Candidates from a set of 14 crystals that contain magnesium are calculated in turn, with PBEsol in VASP 6.6.1, until one has a density within 0.1 g/cm³ of 4.1 g/cm³.

Listed below is the mean atomic mass, already available, for each candidate.

| candidate | structure | mean atomic mass (u) |
|---|---|---|
| MgSnS2 | Pmmm | 51.8 |
| Mg5ZnS6 | P4/mmm | 31.6 |
| Mg2Sc3GaO8 | R-3m | 27.2 |
| Li3Mg5 | Im-3m | 17.8 |
| Mg3Se2S | P-3m1 | 43.8 |
| Mg6Bi3Sb | Cm | 89.5 |
| MgZn2CdSe2S2 | P3m1 | 61.2 |
| Mg3Hg3Se5S | P31m | 91.8 |
| MgCd5S6 | P31m | 64.9 |
| Mg3Zn4O7 | R3m | 31.9 |
| CsMgI3 | P6_3/mmc | 107.6 |
| Na2MgF4 | I4/mmm | 20.9 |
| RbNdMgHg | F-43m | 113.7 |
| Mg2Sc6N | Fm-3m | 36.9 |

For crystals that contain magnesium, earlier results indicate that the density is mostly higher where the mean atomic mass is higher. This serves as a guide.

Starting with Mg3Se2S, the result is 3.8 g/cm³.

To raise the value, a candidate with a higher mean atomic mass is taken: MgSnS2, at 51.8 u. The result is 4.1 g/cm³.

This crystal fulfils the condition. The search ends after two runs.